Among 9 films that contain lanthanum, the aim is to find a crystal with an electron affinity of 1.97 eV, within 0.04 eV. The calculations use PBE in the unnamed plane-wave code and treat one candidate at a time. The table below collects the band gap of the candidates, as found in earlier calculations.

| candidate | crystal structure | film | band gap (eV) |
|---|---|---|---|
| NaLaO2(110) | – | 8 Å, La at the surface | 1.694 |
| LaAgSO(100) | P4/nmm | 16.4 Å | 1.117 |
| La2ScFeO6(11-20) | P-6m2 | 7.6 Å | 0.261 |
| LaHS(100) | P4/nmm | 8.1 Å | 1.302 |
| LaY4N5(11-20) | R-3m | 3.5 Å | 0.827 |
| LiLaTiO4(100) | P4/nmm | 5.6 Å | 1.883 |
| Na5La3Dy2O10(110) | – | 8 Å, Dy at the surface | 0.415 |
| LaB5C(110) | P4mm | 5.9 Å | 0.275 |
| LaAgO2(11-20) | P6_3/mmc | 3.8 Å | 2.727 |

Since earlier results for films that contain lanthanum show that those with a larger band gap mostly have a smaller electron affinity, the band gap of each candidate offered a guide to where its electron affinity would lie.

For the first candidate, LaB5C(110), the calculated electron affinity is 4.42 eV. The result is too high. Turning to a larger band gap, the next candidate is LaAgO2(11-20) (2.727 eV), which gives 1.99 eV. The search ends here, as this crystal is the one that was looked for.